# A search over pressure for a chosen mean nearest-neighbour distance of AuCl3 (P2_1/c)

The aim was to find the pressure at which the mean nearest-neighbour distance of AuCl3 (P2_1/c) reached 2.306 Å, within 0.001 Å. This was done with rev-vdW-DF2 calculations in Quantum ESPRESSO. The calculations were restricted to the settings 0, 2, 4 and 8 GPa, and no other values were accessible.

The first value obtained, at 2 GPa, was 2.304 Å. The value so far was too low. Since pressure usually brings the atoms closer together, the next run used 0 GPa, which gave 2.306 Å. That value was close enough to 2.306 Å, and no further runs were made. In total the search took two runs.